Target: a maximum zone-centre phonon frequency without LO shift of 167.65 cm⁻¹ for Y2GaAg (P4/mmm), within 1.00 cm⁻¹. The setting varied is pressure, and each run is carried out with PBEsol in VASP. No intermediate settings are available, as runs are limited to 0, 1.5, 3 and 6 GPa.

The first run, at 0 GPa, gives 157.04 cm⁻¹. With the first run at the limit of the range giving too low a value, the remaining settings all lie on one side of it. Of these, 3 GPa is taken next. The result is 167.85 cm⁻¹. As this falls within the tolerance, the search is complete after two runs. Interpolated between runs, the exact value of 167.65 cm⁻¹ corresponds to about 2.94 GPa.